A density of states near the Fermi level of 0.52 states/eV per atom, to within 0.05 states/eV per atom, is the aim of a search among 8 crystals with the cubic Laves structure. Candidates are calculated one at a time with PBE in Elk. The geometries were taken from an earlier relaxation with PBEsol.

Each candidate is listed below with its mean atomic mass, known in advance.

```
candidate  mean atomic mass (u)
HfV2                         93
LuAl2                        76
LaPt2                       176
LaAl2                        64
ScAl2                        33
TaV2                         94
LaMg2                        63
ZrV2                         64
```

Earlier results for crystals with the cubic Laves structure show that a higher mean atomic mass mostly goes with a lower density of states near the Fermi level. This is used to guide the choice.

As the first candidate, ZrV2 is calculated, and its density of states near the Fermi level comes out as 1.88 states/eV per atom. This is too high, so a crystal with a higher mean atomic mass is taken next: LaPt2, with 176 u. It gives 0.38 states/eV per atom. This is too low, so a crystal with a lower mean atomic mass is taken next: TaV2, with 94 u. It gives 1.30 states/eV per atom. No crystal was found. To reach 0.52 states/eV per atom, a mean atomic mass between 94 u and 176 u would be required according to the results and the search rule, and no untried candidate has one. The value for LaPt2, 0.38 states/eV per atom, came closest.